## Picking a crystal with a given lattice parameter a from crystals of space group P4/nmm

Which of these 8 crystals of space group P4/nmm reaches a lattice parameter a of 4.468 Å (within 0.020 Å)? We check one candidate after another with PBE+D3 calculations in CP2K. The mean atomic mass is already known for every candidate, as listed below.

| candidate | mean atomic mass (u) |
|---|---|
| BaSnF4 | 55.34 |
| SrIBr | 98.14 |
| SnO | 67.35 |
| CuSnO2 | 53.56 |
| LiHO | 7.98 |
| LaCuSeO | 74.36 |
| AgI | 117.39 |
| LaCuSb2 | 111.49 |

In earlier results for crystals of space group P4/nmm, the crystals with a larger lattice parameter a were mostly the ones with a higher mean atomic mass, so we use the mean atomic mass to guide the search. The first candidate, LaCuSeO, gives 4.048 Å. Too low, so the next candidate should have a higher mean atomic mass. We take LaCuSb2 (111.49 u) and get 4.383 Å. The result is below the target, so we move to a higher mean atomic mass and try AgI, at 117.39 u. It gives 4.480 Å. This is close enough to the target of 4.468 Å, so the search ends with this crystal after three runs.